For CdSe (zinc blende), which biaxial strain in the (110) plane brings the density to 5.58 g/cm³, within 0.01 g/cm³? Each trial is a PBEsol calculation in VASP. The available settings are 0, +0.8, +1.6 and +2.4 %. There are no runs at any other setting.

We start at 0 %. That gives 5.63 g/cm³. We know that stretching a crystal usually lowers its density. With the current value too high, that points to +0.8 %, and the run there gives 5.58 g/cm³. That is close enough to 5.58 g/cm³, within the tolerance, so the search ends after two runs.